For Te3SeO12 (P4/m), the density depends on pressure. The aim is a value of 5.366 g/cm³, within 0.020 g/cm³. The calculations are done with MACE-MPA-0 in MACE 0.3.16. The settings at which a calculation may be performed are restricted to 0, 2.5, 5 and 10 GPa.

The first run is at 0 GPa. It gives 5.267 g/cm³. So far the result was too low. It is known that pressure raises the density. That pointed to 2.5 GPa as the next setting. The run gave 5.361 g/cm³. The target is 5.366 g/cm³, and this is within the tolerance. We stop here.